### Which of the crystals of three elements has the desired formation energy

Which of 12 crystals of three elements has a formation energy of -0.6049 eV/atom, within 0.0500 eV/atom? To answer this, MACE-MPA-0 calculations are run in MACE 0.3.16 on one candidate after another. For each candidate, the mean nearest-neighbour distance is already known from earlier calculations. These values are listed below.

| candidate | structure | mean nearest-neighbour distance (Å) |
|---|---|---|
| Zr2CN | C2/m | 2.31 |
| Y3AlN4 | C2/m | 2.31 |
| Pt2SiGe | P2_1/c | 2.47 |
| MgSnAs2 | Ima2 | 2.59 |
| TiCu2W | P4/mmm | 2.71 |
| LiSbSe2 | Pmmn | 2.76 |
| InNi2Cu | P4/mmm | 2.63 |
| MnCo2Pd5 | Pm | 2.60 |
| PdPt5Sn8 | P2/m | 2.74 |
| Ag3PSe4 | Pmn2_1 | 2.41 |
| ZrTa2C3 | C2/c | 2.24 |
| ZnCoTe2 | P3m1 | 2.55 |

Among crystals of three elements, earlier results show that those with a larger mean nearest-neighbour distance mostly also have a higher formation energy. This trend guided the choice of candidates.

Starting with TiCu2W, the calculated formation energy is 0.1462 eV/atom.

Since the result lies above the target, the next candidate should have a smaller mean nearest-neighbour distance. This is Pt2SiGe, with 2.47 Å, and its calculation gives -0.5938 eV/atom.

This crystal is therefore the one that was sought, found after two runs.